## Search over pressure for a target lattice parameter a of AlNi (CsCl type)

Runs with EAM in LAMMPS 22 Jul 2025 were carried out on AlNi (CsCl type) to find the pressure that gives a lattice parameter a of 2.791 Å, within 0.003 Å. Calculations can be carried out only at the following settings: 0, 4, 8 and 12 GPa.

A first run was made at 0 GPa, giving 2.832 Å. Because pressure usually shortens the lattice parameters, a value that is too high indicates on which side the next setting should lie. The run is therefore made with 8 GPa. It gives 2.790 Å.

The tolerance is met, so the search is ended here. The setting that would give exactly 2.791 Å is estimated at about 7.81 GPa by interpolation between the runs.